The question here is which of 15 crystals that contain tantalum has a Young's modulus of 232.46 GPa, within 10.00 GPa. The Young's modulus is calculated one candidate at a time with PET-MAD-S 1.6 in UPET. Earlier calculations provide the formation energy for every candidate, as summarised below.

<table>
<tr><th>candidate</th><th>formation energy (eV/atom)</th></tr>
<tr><td>TiTa5C6 (Cmmm)</td><td>−0.8113</td></tr>
<tr><td>Ta5VN6 (P-6)</td><td>−1.2595</td></tr>
<tr><td>TaRuN (P4/nmm)</td><td>−0.7322</td></tr>
<tr><td>TaZn2BAs4 (I-4)</td><td>−0.0256</td></tr>
<tr><td>ZrTaSi2Ge2 (C2)</td><td>−0.4095</td></tr>
<tr><td>TaMo5N6 (C2/m)</td><td>−0.6208</td></tr>
<tr><td>TaNb2P3 (Cm)</td><td>−1.0814</td></tr>
<tr><td>TaNb2AlW4 (P4/mmm)</td><td>0.0002</td></tr>
<tr><td>Ta2WMoCN (P2/m)</td><td>−0.5085</td></tr>
<tr><td>Ta2Nb3N5 (P-6m2)</td><td>−1.3663</td></tr>
<tr><td>ZrTaSi2 (Cmmm)</td><td>−0.3588</td></tr>
<tr><td>HfTa2MoC4 (R3m)</td><td>−0.6468</td></tr>
<tr><td>ZrTa5Au2 (P-4m2)</td><td>−0.0771</td></tr>
<tr><td>Ta4NbMoC6 (Cm)</td><td>−0.5977</td></tr>
<tr><td>TiTaAl4 (Amm2)</td><td>−0.3875</td></tr>
</table>

In earlier results for crystals that contain tantalum, crystals with a higher formation energy were mostly found to have a lower Young's modulus. This is taken into account when selecting the next candidate. The search begins with TaRuN. Its calculated Young's modulus is 392.01 GPa. Since the value is too high, the next candidate is ZrTa5Au2, with a higher formation energy of −0.0771 eV/atom. Its result is 144.27 GPa. From a linear estimate through the last two results, the target lies near a formation energy of −0.3103 eV/atom. The closest remaining candidate is ZrTaSi2, at −0.3588 eV/atom, which gives 103.22 GPa. The step to ZrTaSi2 increased the distance to the target. Clearly the formation energy does not account for everything, so we continue. To bring the value up, we go to a lower formation energy. The candidate TaMo5N6, at −0.6208 eV/atom, gives 398.97 GPa. A straight line through the last two results places the target at a formation energy of about −0.4733 eV/atom. The closest remaining candidate is Ta2WMoCN (−0.5085 eV/atom), which gives 252.22 GPa. Following a straight line through the last two results, the target should lie near a formation energy of −0.4934 eV/atom. The closest remaining candidate, ZrTaSi2Ge2 at −0.4095 eV/atom, gives 233.57 GPa. This is the crystal that was looked for, so the search ends here.